Among 11 crystals that contain chlorine, we look for one that reaches a minimum direct gap of 6.07 eV, within 0.10 eV, calculating each candidate with G0W0@PBE in ABINIT 10.8.3. PBE+D3(BJ) provides the relaxed crystal structures that these calculations start from.

The table below lists the mean atomic mass of each candidate, which is already known:

| candidate | structure | mean atomic mass (u) |
|---|---|---|
| ZnCl2 | P4_2/nmc | 45.4 |
| BiClO | P4/nmm | 86.8 |
| ZrPCl | P3m1 | 52.5 |
| MgCl2 | Cmcm | 31.7 |
| TiZnCl2O2 | Pmm2 | 36.0 |
| MgHgCl4 | P-4m2 | 61.1 |
| TiHgCl2O2 | Pmm2 | 58.6 |
| SrHCl | P4/nmm | 41.4 |
| MgZnCl4 | P2/m | 38.6 |
| Ca2H2BrCl | P4mm | 32.9 |
| CaTiCl2O2 | Pmm2 | 31.8 |

Earlier results for crystals that contain chlorine show that those with a higher mean atomic mass mostly have a smaller minimum direct gap, and this guides the choice of the next candidate.

Starting with MgHgCl4, we find a minimum direct gap of 4.28 eV. This is too low, so the next candidate has a lower mean atomic mass: SrHCl, with 41.4 u. It gives 6.16 eV. That matches the target of 6.07 eV, and the search stops after two runs.